### Finding a target maximum zone-centre phonon frequency without LO shift among crystals that contain magnesium

This section describes a search among 11 crystals that contain magnesium for a maximum zone-centre phonon frequency without LO shift of 693.5 cm⁻¹, allowing 20.0 cm⁻¹. Candidates are calculated one at a time with PBE in VASP 6.6.1. Earlier calculations provide the mean nearest-neighbour distance of every candidate. These values are collected in the following table.

| candidate | structure | mean nearest-neighbour distance (Å) |
|---|---|---|
| BaSrMg4Sb4 | P-3m1 | 3.0204 |
| MgHgSe2 | P3m1 | 2.6356 |
| MgZnCd2Te4 | I-4 | 2.7479 |
| MgCdAg2 | Heusler | 2.9085 |
| Mg2Al3GaO8 | C2/m | 1.8666 |
| MgSnAs2 | P3m1 | 2.6131 |
| MgSi3 | P-6m2 | 2.6504 |
| MgPb3Se4 | R-3m | 2.9923 |
| MgTiCu2O4 | C2/m | 1.8889 |
| MgO | Pm-3n | 1.9894 |
| Mg7Zr | Fm-3m | 3.1799 |

For crystals that contain magnesium, earlier results indicate that the maximum zone-centre phonon frequency without LO shift is mostly lower where the mean nearest-neighbour distance is larger. The choice of candidates follows this trend.

1. The first candidate is Mg2Al3GaO8. Its maximum zone-centre phonon frequency without LO shift is 722.9 cm⁻¹.
2. Too high. Following the rule of thumb, we move to a larger mean nearest-neighbour distance and calculate MgO (1.9894 Å), which gives 671.3 cm⁻¹.
3. A straight line through the last two results puts the target at a mean nearest-neighbour distance of about 1.9366 Å. Of the candidates left, MgTiCu2O4 comes nearest, at 1.8889 Å, and it gives 684.9 cm⁻¹.

With this value inside the tolerance, the search is complete after three runs, and this crystal is the one sought.